Setting the mean nearest-neighbour distance of BaMnSb2 (I4/mmm) by varying the strain along [110] under uniaxial stress

At which strain along [110] under uniaxial stress does the mean nearest-neighbour distance of BaMnSb2 (I4/mmm) come to 3.0477 Å, within 0.0009 Å? This is determined with PBE in VASP. No settings other than -1.5, -0.75, 0, +0.75 and +1.5 % were considered in the runs.

The first calculation, at 0 %, results in 3.0552 Å. So far the value is too high. -1.5 % is tried next, since stretching a crystal usually moves its atoms apart. It gives 3.0401 Å. Linear estimation from the last two results gives about -0.75 %. At -0.75 %, the nearest setting available, 3.0476 Å is obtained. With this, the tolerance is satisfied. In total, three runs were made.